# Screening of crystals of space group P3m1 for Young's modulus

Among 10 crystals of space group P3m1, a crystal with a Young's modulus of 53 GPa within 10 GPa is sought. The Young's modulus is obtained for one candidate after another from PET-OMAD-S calculations in UPET. For each candidate, the mean nearest-neighbour distance is already known from previous calculations and is listed below.

| candidate | mean nearest-neighbour distance (Å) |
|---|---|
| TiTa4WC6 | 2.193 |
| NbMo2CN2 | 2.164 |
| Ga5InSbAs5 | 2.474 |
| ZnCd3Te4 | 2.745 |
| ZrHfCN | 2.283 |
| TiWC | 2.108 |
| SrAlSiH | 2.115 |
| AlWPC | 2.108 |
| TaWGe | 2.660 |
| GaIn2Te2Se | 2.934 |

Previous results for crystals of space group P3m1 suggest that a larger mean nearest-neighbour distance is mostly accompanied by a lower Young's modulus. The next candidate is chosen on this basis.

1. For TiTa4WC6, the first candidate, the calculated Young's modulus is 396 GPa.
2. The result lies above the target, so GaIn2Te2Se is taken next because of its larger mean nearest-neighbour distance of 2.934 Å. It gives 49 GPa.

This crystal matches the target of 53 GPa within the tolerance. The search ends after two runs.